Which thickness of a film with (11-20) faces brings the minimum direct gap of MgCdSe2 (R3m) to 1.811 eV within 0.030 eV? Runs with PBE in the unnamed plane-wave code answer this. We can only run the calculations at 4.3, 6.5, 8.6 and 10.8 Å.

First run: 8.6 Å, giving 1.949 eV.

The result is above the target. A single run cannot tell the direction, so the next one is at 6.5 Å. It gives 1.978 eV.

The value moved the wrong way, so we try 10.8 Å on the other side. The result is 1.813 eV.

That matches 1.811 eV within the tolerance, and the search is done.